### Search among crystals that contain fluorine for a chosen volume per atom

We searched 13 crystals that contain fluorine for one with a volume per atom of 14.25 Å³, to within 0.30 Å³. Candidates were calculated one after the other with PET-OMat-S+D3(BJ) in UPET 0.3.1. For all candidates, the mean atomic mass is already known. The values are given in the following table.

| candidate | structure | mean atomic mass (u) |
|---|---|---|
| RbBe2BO3F2 | R32 | 22.3 |
| CsF | CsCl type | 76.0 |
| KMnF3 | cubic perovskite | 30.2 |
| AgAuF4 | I4/mcm | 63.5 |
| VOF3 | Pnc2 | 24.8 |
| LaSF | P4/nmm | 63.3 |
| Na4AlGaNi2F14 | C2/m | 26.0 |
| H3C8NOF2 | P2_1/c | 11.1 |
| SnF4 | P2/c | 38.9 |
| GaH3NF3 | Aem2 | 18.0 |
| CdF2 | fluorite | 50.1 |
| AgHF2 | R-3m | 36.7 |
| RbFeF3 | cubic perovskite | 39.7 |

For crystals that contain fluorine, earlier results indicate that the volume per atom is mostly larger where the mean atomic mass is higher. The choice of candidates follows this trend. The first candidate is GaH3NF3, whose volume per atom comes out as 9.22 Å³. The result falls short of the target, which points to a crystal with a higher mean atomic mass. For RbFeF3, with 39.7 u, the value is 14.97 Å³. A linear estimate from the last two results places the target near a mean atomic mass of 37.0 u. The closest remaining candidate is AgHF2, at 36.7 u, which gives 14.42 Å³. That matches the target of 14.25 Å³, so this is the crystal sought, found after three runs.